Which of the films with (11-20) faces has the wanted surface energy

One candidate at a time, PET-MAD-S 1.6+D3(BJ) calculations in UPET give the surface energy of 14 films with (11-20) faces until one reaches 0.65 J/m², within 0.04 J/m². Candidates and their mean nearest-neighbour distance, from earlier calculations:

| candidate | crystal structure | film | mean nearest-neighbour distance (Å) |
|---|---|---|---|
| Ca2NCl(11-20) | P-3m1 | 3.6 Å | 2.289 |
| InAlSb2(11-20) | R3m | 4.5 Å | 2.663 |
| Al2CS(11-20) | P3m1 | 5.2 Å | 1.986 |
| BaMgC2O6(11-20) | R-3m | 5.1 Å | 1.487 |
| GaInP2(11-20) | P3m1 | 10.0 Å | 2.384 |
| Al2InSb3(11-20) | P3m1 | 4.5 Å | 2.647 |
| In2AsP(11-20) | R3m | 6.3 Å | 2.553 |
| AlBN2(11-20) | P3m1 | 12.8 Å | 1.575 |
| Zn2TeSe(11-20) | R3m | 8.4 Å | 2.452 |
| CdSiN2(11-20) | R3m | 6.3 Å | 1.804 |
| Al2GaP3(11-20) | P3m1 | 5.8 Å | 2.324 |
| SrMg2Bi2(11-20) | P-3m1 | 4.8 Å | 2.944 |
| Ga5SbAs2P2(11-20) | R3m | 8.1 Å | 2.395 |
| TiSiC2(11-20) | R3m | 7.9 Å | 1.881 |

The choice rests on earlier results for films with (11-20) faces. There, the surface energy is mostly lower where the mean nearest-neighbour distance is larger.

First up: BaMgC2O6(11-20). Result: 1.01 J/m². Too high. A crystal with a larger mean nearest-neighbour distance comes next: CdSiN2(11-20), at 1.804 Å. It gives 0.75 J/m². A straight line through the last two results puts the target at a mean nearest-neighbour distance of about 1.926 Å. Closest among those left is TiSiC2(11-20) (1.881 Å), which gives 2.37 J/m². The rule of thumb fails for TiSiC2(11-20), whose result drifted from the target. More than mean nearest-neighbour distance is at work. To bring the value down, the next candidate has a larger mean nearest-neighbour distance: SrMg2Bi2(11-20) (2.944 Å). It returns 0.65 J/m². Done in four runs: this crystal is the one that was looked for.